Task: find the pressure at which the density of states near the Fermi level of VCoSe4 (Cmmm) reaches 0.732 states/eV per atom, within 0.006 states/eV per atom. Calculations use AM05 in VASP. The calculations cover 0, 2.5, 5, 7.5 and 10 GPa. No other settings are available.

Run 1 at 2.5 GPa gives 0.797 states/eV per atom. Too high, and one point cannot show the trend. Second run at 5 GPa: 0.764 states/eV per atom. By a straight line through the last two results, the target lies at about 7.4 GPa. Closest setting: 7.5 GPa. It gives 0.735 states/eV per atom. This falls within the tolerance, and the search is done.